**Search among crystals that contain oxygen for a wanted mean nearest-neighbour distance**

We searched 15 crystals that contain oxygen for one with a mean nearest-neighbour distance of 2.203 Å, within 0.020 Å, calculating the mean nearest-neighbour distance of each candidate in turn with MACE-MPA-0 in MACE.

The known mean atomic mass of each candidate is given below.

```
candidate,structure,mean atomic mass (u)
LaTiTaO6,P312,51.5
Y3ScSi6N8O6,Cm,28.7
ZnAl5O8,F-43m,23.4
ScNbO4,Cmc2_1,33.6
In2O,Pn-3m,81.9
Li2PtO2,Immm,48.2
Ba2ZrPbO6,I4/m,66.9
CaBiO3,P2_1/c,59.4
ZnAl2O4,R3m,26.2
BaPbO2,R-3m,94.1
BiVO4,I4_1/amd,54.0
CrPO4,Cmcm,24.5
K2TaSbO6,P4/mmm,47.7
MgZr2ZnO6,R3,36.8
LaYAl2O6,P3m1,37.8
```

We used a trend seen in earlier results for crystals that contain oxygen: a higher mean atomic mass mostly went with a larger mean nearest-neighbour distance.

We started with ZnAl2O4, which gave 1.912 Å. That was too low, so a crystal with a higher mean atomic mass came next: CaBiO3, whose mean atomic mass was 59.4 u. It gave 2.207 Å. With this result close enough to 2.203 Å, the search among the crystals was complete.